Target: a maximum zone-centre phonon frequency without LO shift of 556.6 cm⁻¹ ± 1.0 cm⁻¹ for ZnBeS2 (P3m1). Parameter varied: biaxial strain in the (0001) plane. Method: PBE, VASP 6.6.1. The protocol allows calculations at -3, -1.5, 0, +1.5 and +3 % and at no intermediate or further settings.

Starting at +1.5 %, the calculation yields 546.0 cm⁻¹. With the result below the target and only one point available, a probe at +3 % follows and yields 543.4 cm⁻¹. The last two runs, joined by a straight line, place the target at about -4.6 %. At -3 %, the nearest setting available, the result is 564.7 cm⁻¹. Bracket: -3 % to +1.5 %. Next run at 0 %, within the bracket: 550.0 cm⁻¹. A straight line through the last two runs reaches the target at about -1.3 %. The nearest available setting is -1.5 %, which gives 556.3 cm⁻¹. The value is within the tolerance, which ends the search after five runs.